To identify which of 17 films that contain tellurium had an electron affinity of 3.74 eV within 0.06 eV, the candidates were calculated individually with PBE in SIESTA. These calculations were performed on structures relaxed in advance with PBEsol. Earlier calculations had already provided the band gap for each candidate, as shown below.

```
candidate,crystal structure,film,band gap (eV)
Zn5TeSe3S(010),Imm2,4.0 Å,2.4
KMo3Te3(0001),P6_3/m,9.1 Å,0.2
MgHg4Te5(100),I-4m2,6.9 Å,1.2
Pb3Te2Se(001),Immm,20.1 Å,0.2
BaTe(110),rock salt,14.7 Å,1.8
Cd2Pb3Te4Se(11-20),R-3m,4.4 Å,1.2
MgZnHgTe3(100),Imm2,8.9 Å,1.6
Cd5Te4Se(010),R3m,9.1 Å,1.6
MnCdTe2(11-20),P3m1,6.8 Å,0.4
NbBiTe4(100),Pmn2_1,7.6 Å,0.3
CdHg2Te3(11-20),P3m1,9.2 Å,1.1
CdSiTeC(11-20),P3m1,7.7 Å,0.5
PtTe2(10-10),CdI2 type,3.5 Å,0.5
Mn3Cd2Te5(11-20),R3m,4.5 Å,0.5
HfGeTe4(110),Cmc2_1,7.7 Å,0.6
Pb3TeSe2(010),P2_1/m,4.4 Å,1.5
Pb5Te4Se(11-20),R-3m,9.0 Å,0.9
```

The choice of candidates was guided by earlier results for films that contain tellurium, in which the electron affinity was mostly smaller where the band gap was larger.

1. Cd5Te4Se(010) was calculated first, and its electron affinity was found to be 3.62 eV.
2. The value lay below the target, so the search moved to a smaller band gap. For MgHg4Te5(100), with 1.2 eV, the calculation gave 3.75 eV.

The crystal was therefore the one sought, and the search concluded.